Goal: find the uniaxial strain along z that gives MoTe2 (P6_3/mmc) a volume per atom of 24.29 Å³, to within 0.04 Å³. Each run is a PBE+D3(BJ) calculation in the unnamed plane-wave code. The search is limited to 0, +0.6, +1.2, +1.8, +2.4 and +3 %. Runs at other settings are not possible.

At 0 %, the first run gives 24.17 Å³. The value so far is too low. Since stretching a crystal usually gives it more volume, the next setting is +1.2 %. It gives 24.46 Å³. A straight line through the last two points gives about +0.50 %. The nearest available setting is +0.6 %. It yields 24.31 Å³. This lies within the tolerance of the target. The search took three runs.